The task is to find the pressure at which AsCl5 (C2/m) has a density of 2.68 g/cm³, within 0.02 g/cm³. The runs use HSE06+D3 in VASP. Only the following settings are available: 0, 0.5, 1, 1.5 and 2 GPa.

Start at 0 GPa. Result: 2.45 g/cm³. Because pressure raises the density and the current value is too low, the next setting to try is 0.5 GPa. This yields 2.58 g/cm³.

Draw a straight line through the last two results. It meets the target at roughly 0.88 GPa. Next run: 1 GPa, giving 2.68 g/cm³. That meets the tolerance, and the search stops after three runs.